The aim is to find which of 12 crystals of space group P2/m has a formation energy of -1.85 eV/atom, within 0.09 eV/atom, calculating one candidate at a time with r2SCAN in VASP 6.6.1.

From earlier calculations, mean nearest-neighbour distance is already known for each candidate:

| candidate | mean nearest-neighbour distance (Å) |
|---|---|
| Sc5InN6 | 2.246 |
| TiNbMo4 | 2.707 |
| YScIn2N4 | 2.320 |
| ZrHf3O8 | 2.080 |
| GeSnSb4Te8 | 2.950 |
| YSc5N6 | 2.258 |
| Ta2Pd5Ir5 | 2.730 |
| InAgAu2Sn4 | 2.833 |
| SrCaN | 2.478 |
| Si5Sn | 2.393 |
| Al3SbAs2 | 2.667 |
| Sn2Pb2P2BrCl | 2.915 |

Among crystals of space group P2/m, a larger mean nearest-neighbour distance has mostly gone with a higher formation energy in earlier results, and the choice here follows this. For the first candidate, Sn2Pb2P2BrCl, the formation energy comes out at -0.43 eV/atom. Since the result is too high, SrCaN is chosen next for its smaller mean nearest-neighbour distance of 2.478 Å, and it gives -0.80 eV/atom. Too high. Next is Sc5InN6, whose mean nearest-neighbour distance of 2.246 Å is smaller, with a result of -1.82 eV/atom. Here the result is within the tolerance around the target -1.85 eV/atom, so this is the crystal sought.